# Search over pressure for a prescribed volume per atom of NbN (NiAs type)

Objective: find the pressure at which the volume per atom of NbN (NiAs type) reaches 10.11 Å³ within 0.03 Å³. Each run is a PET-OMAD-S calculation in UPET. Runs are available only at the following settings: 0, 5, 10, 15 and 20 GPa.

Run 1, at 0 GPa: 10.45 Å³. The current result is too high. It is known that pressure lowers the volume per atom. Accordingly, 5 GPa is chosen next. Result: 10.28 Å³. A straight line through the last two runs reaches the target at about 10.0 GPa. The nearest available setting is 10 GPa, which gives 10.12 Å³. The search is terminated: the tolerance is satisfied after three runs.